Question: which of the 12 sheets that contain tungsten reaches a minimum direct gap of 1.332 eV, within 0.050 eV? It is answered by calculating one candidate at a time with rev-vdW-DF2 in VASP.

Given data: the mean nearest-neighbour distance of every candidate, taken from earlier calculations.

| candidate | form | mean nearest-neighbour distance (Å) |
|---|---|---|
| WAsBr | single layer | 2.593 |
| W2SnSe2S4 | 2 layers | 2.470 |
| WMo3O12 | 2 layers | 1.805 |
| WO2 | turned 180°, O over a hollow | 2.051 |
| WMoTe2S2 | single layer | 2.512 |
| W3Se2S4 | single layer | 2.442 |
| WMoTeSe3 | single layer | 2.571 |
| WMoBr4O4 | single layer | 2.056 |
| W2Se3S | single layer | 2.477 |
| W3TeSe2S3 | 2 layers | 2.485 |
| Cu2WS4 | single layer | 2.266 |
| W2Te3Se | single layer | 2.641 |

To choose the next candidate, use the trend seen earlier for sheets that contain tungsten: those with a larger mean nearest-neighbour distance mostly have a smaller minimum direct gap.

For W3Se2S4, the first candidate, the calculation gives 1.809 eV. Above the target: a larger mean nearest-neighbour distance is needed, and W2Te3Se, at 2.641 Å, gives 1.199 eV. The straight line through the last two points meets the target at a mean nearest-neighbour distance near 2.598 Å. The candidate closest to this is WAsBr (2.593 Å): 0.844 eV. Contrary to expectation, the value for WAsBr lies further from the target. Clearly more than mean nearest-neighbour distance matters, so the search goes on. Since the value is too low, the search moves to a smaller mean nearest-neighbour distance. The choice is W2Se3S (2.477 Å), which gives 1.635 eV. Drawing a straight line through the last two results gives a mean nearest-neighbour distance of about 2.521 Å for the target. Next, then, is WMoTe2S2 (2.512 Å), with 1.364 eV. This is the crystal that was looked for, so the search ends here.